### Finding the strain along [110] under uniaxial stress that gives LaMnFeGe2 (I-4m2) a chosen density

We want the density of LaMnFeGe2 (I-4m2) at 7.115 g/cm³, within 0.008 g/cm³. Calculations with MACE-MPA-0 in MACE tell us which strain along [110] under uniaxial stress achieves this. Runs are available at 0, +1.5, +3 and +4.5 % and at no other setting, so the answer must be one of these.

The first run, at +4.5 %, gives 7.066 g/cm³.

The last value is too low, and stretching a crystal usually lowers its density. So we step to +3 %, where the calculation returns 7.119 g/cm³.

With this value inside the tolerance, the search is complete after two runs.